## Finding a crystal with a chosen formation energy among crystals of space group R-3m

Among 14 crystals of space group R-3m, a crystal is sought whose formation energy is -1.68 eV/atom, within 0.07 eV/atom. Each candidate is calculated in turn with PBEsol, using the unnamed code.

The table below lists the mean nearest-neighbour distance for each candidate, taken from earlier calculations.

```
candidate,mean nearest-neighbour distance (Å)
MgCd3Se4,2.7857
LaY2H6F3,2.1610
ScAuO2,2.0480
SrPd4O8,2.0712
InAg,2.9408
Cs4MoPbCl12,2.7237
Cd4TeS3,2.7373
BaCu4As2,2.5480
YHfC2,2.3622
PtRh,2.7203
K4MoPbCl12,2.6814
ZrTa6C7,2.2265
GeSb2Se4,2.7501
Rb4PdPt,3.3693
```

Previous calculations on crystals of space group R-3m show a tendency for the formation energy to be higher when the mean nearest-neighbour distance is larger, and this informs the selection. First, YHfC2 is calculated, giving -0.51 eV/atom. This is too high, so a crystal with a smaller mean nearest-neighbour distance is taken next: ScAuO2, whose mean nearest-neighbour distance is 2.0480 Å. It gives -2.26 eV/atom. From a straight line through the last two points, a mean nearest-neighbour distance of about 2.1521 Å is expected to meet the target. LaY2H6F3 comes closest at 2.1610 Å and gives -1.68 eV/atom. This matches the target of -1.68 eV/atom within the tolerance, so the search is complete.